This search uses PBE in VASP to find out at which biaxial strain in the (001) plane the volume per atom of NiSi (P2_13) comes to 11.621 Å³, within 0.009 Å³. Runs can be done only at -1.6, -0.8, 0, +0.8 and +1.6 %, and at no other settings.

The search opens with a run at -0.8 %. The result is 11.473 Å³. So far the result is too low, and stretching a crystal usually gives it more volume. That points to +0.8 %, and the run there gives 11.589 Å³. A straight line through the last two runs reaches the target at about +1.24 %. The nearest available setting is +1.6 %, which gives 11.619 Å³. Close enough to 11.621 Å³, so no further runs are needed.

The table that follows gathers the runs described above, listed in the order they were made.

| strain (%) | volume per atom (Å³) |
|---|---|
| -0.8 | 11.473 |
| 0.8 | 11.589 |
| 1.6 | 11.619 |